The goal is to find, among 13 crystals that contain aluminium, one with a minimum direct gap of 3.1 eV ± 0.1 eV. Each candidate is calculated with AM05 in SIESTA.

The formation energy of each candidate is known from earlier calculations:

| candidate | structure | formation energy (eV/atom) |
|---|---|---|
| NbAlO4 | I-4m2 | -2.8324 |
| AlGa4As2P3 | R3m | -0.3946 |
| AlGaAu2S4 | I-4 | -0.4434 |
| Al5AuS8 | F-43m | -0.9026 |
| Al6GaAs6P | Cm | -0.4235 |
| ScAlN2 | R-3m | -1.7791 |
| AlN | P6_3/mmc | -1.4066 |
| Y2Al3N5 | R-3m | -1.4064 |
| Al4C3 | R-3m | -0.0200 |
| AlSb | zinc blende | -0.1051 |
| Y2ScAlO6 | P-6m2 | -3.5224 |
| AlGaInAs3 | P3m1 | -0.3069 |
| LiAl2AgTe4 | I-4 | -0.4585 |

In earlier results for crystals that contain aluminium, the minimum direct gap is mostly smaller where the formation energy is higher. The search relies on this within these crystals.

Starting with AlGa4As2P3, we obtain a minimum direct gap of 1.2 eV. Too low. The next candidate, NbAlO4, has a lower formation energy of -2.8324 eV/atom and gives 1.8 eV. That is too low, so a crystal with a lower formation energy comes next: Y2ScAlO6, with a formation energy of -3.5224 eV/atom. It gives 3.1 eV. It is the crystal that was looked for, found after three runs.